Identifying a crystal with a prescribed formation energy among crystals of three elements

We searched among 13 crystals of three elements for one with a formation energy of -0.8013 eV/atom, within 0.1000 eV/atom, calculating the formation energy with r2SCAN in VASP 6.6.1 for one candidate at a time.

Earlier calculations provide the mean nearest-neighbour distance for each candidate, and these values are collected in the following table.

\begin{tabular}{lr}
\hline
candidate & mean nearest-neighbour distance (Å) \\
\hline
Y2Mg3P4 (P-43m) & 2.6537 \\
Zr3SnO8 (Immm) & 2.0838 \\
CaZrO3 (P4mm) & 2.0991 \\
BaTiO3 (R3m) & 2.0656 \\
Rh2SiGe (Pmc2\_1) & 2.4293 \\
TiSiO4 (Pmma) & 1.6753 \\
TiFeO3 (R-3) & 1.9351 \\
Cd3Se2S (P-3m1) & 2.7962 \\
K2TiCl6 (Fm-3m) & 2.5942 \\
TaNb2N3 (Cm) & 2.2226 \\
Cu2AuSn3 (P6\_3/mmc) & 2.6283 \\
Mn2CdO4 (I4\_1/a) & 1.9615 \\
Ti5V3Si8 (Cmmm) & 2.5370 \\
\hline
\end{tabular}

The choice of candidates was guided by earlier results for crystals of three elements, in which a larger mean nearest-neighbour distance mostly goes together with a higher formation energy.

The initial calculation, for Ti5V3Si8, gives -0.4322 eV/atom. The value exceeds the target, and we therefore selected TaNb2N3, whose mean nearest-neighbour distance of 2.2226 Å is smaller. Its calculation gives -1.3733 eV/atom. A straight line through the last two results puts the target at a mean nearest-neighbour distance of about 2.4137 Å. Of those left, Rh2SiGe comes nearest (2.4293 Å), and it gives -0.6826 eV/atom. With the aim of reaching -0.8013 eV/atom, the search was guided by a rule that, together with the values computed so far, narrows the mean nearest-neighbour distance of the wanted crystal to between 2.2226 Å and 2.4293 Å. Since no candidate left untried has a mean nearest-neighbour distance in this window, the search stops at this point. In three runs, the nearest value was -0.6826 eV/atom, found for Rh2SiGe.